# Screening crystals that contain gold for a target minimum optical phonon frequency

Among 10 crystals that contain gold, we look for one whose minimum optical phonon frequency lies within 4.00 cm⁻¹ of 48.06 cm⁻¹. The calculations use VASP 6.6.1 at the PBEsol level, one candidate at a time. For reference, the table below lists the bulk modulus of every candidate, taken from earlier calculations.

| candidate | structure | bulk modulus (GPa) |
|---|---|---|
| AuRu | WC type | 246.3 |
| InAgAu2 | I-4m2 | 127.9 |
| V3Au | Pm-3n | 212.0 |
| K2AuAs | Cmcm | 22.9 |
| GaAuPdSb | P3m1 | 113.2 |
| InCu2Au | P3m1 | 118.5 |
| In3Au2 | P-3m1 | 69.5 |
| Ni2AuSn | Heusler | 173.3 |
| ScAuGe | half-Heusler | 109.2 |
| InNi2AuBi | P3m1 | 115.0 |

Earlier results for crystals that contain gold show that those with a higher bulk modulus mostly have a higher minimum optical phonon frequency, and this guides the choice of the next candidate.

1. The first candidate is ScAuGe, with a calculated minimum optical phonon frequency of 167.36 cm⁻¹.
2. Too high. The next choice is K2AuAs, whose bulk modulus of 22.9 GPa is lower, and it yields 43.64 cm⁻¹.
3. The result lies below the target. We therefore move to a higher bulk modulus and try In3Au2 (69.5 GPa), which gives 45.12 cm⁻¹.

As this falls within the tolerance, the search ends with this crystal after three runs.